Which of 13 films that contain thorium has a density of states near the Fermi level of 0.704 states/eV per atom, within 0.030 states/eV per atom? We calculate the density of states near the Fermi level for one candidate at a time with PBEsol in the unnamed plane-wave code. Earlier calculations give the mean nearest-neighbour distance of each candidate, as listed below.

| candidate | crystal structure | film | mean nearest-neighbour distance (Å) |
|---|---|---|---|
| Th3Y(111) | Cu3Au type | 8.6 Å | 3.4256 |
| ThGe2(001) | – | 10 Å, Th at the surface | 2.7298 |
| ThAlRh(10-10) | P-62m | 12.3 Å | 2.7130 |
| ThAg2SnP2O2(100) | – | 8 Å, Sn at the surface | 2.3176 |
| Th5Sn2Pb3(11-20) | – | 9 Å, Sn at the surface | 3.2757 |
| ThB6(311) | Pm-3m | 3.7 Å | 1.8070 |
| Th3B2C3(110) | P2/m | 13.0 Å | 2.0207 |
| Th2BiSb(001) | – | 13 Å, Bi at the surface | 3.1367 |
| Th3LaZn2(110) | Fmm2 | 9.7 Å | 2.9561 |
| Th4AlGa(101) | – | 9 Å, Ga at the surface | 3.0086 |
| ThRh2(10-10) | P6_3/mmc | 4.0 Å | 2.6035 |
| ThSb(001) | rock salt | 18.9 Å | 3.1048 |
| ThCo2As2(100) | P4/nmm | 8.3 Å | 2.4113 |

Among films that contain thorium, a larger mean nearest-neighbour distance mostly goes with a higher density of states near the Fermi level, according to earlier results. The search uses this to choose among the candidates.

The first candidate is Th3Y(111), with a density of states near the Fermi level of 1.617 states/eV per atom.

To bring the result down toward the target, we choose a smaller mean nearest-neighbour distance: Th3B2C3(110) with 2.0207 Å, giving 0.371 states/eV per atom.

A straight line through the last two results puts the target at a mean nearest-neighbour distance of about 2.3962 Å. Of the remaining candidates, ThCo2As2(100) comes nearest (2.4113 Å) and gives 0.726 states/eV per atom.

The search therefore ends with this crystal as the one sought.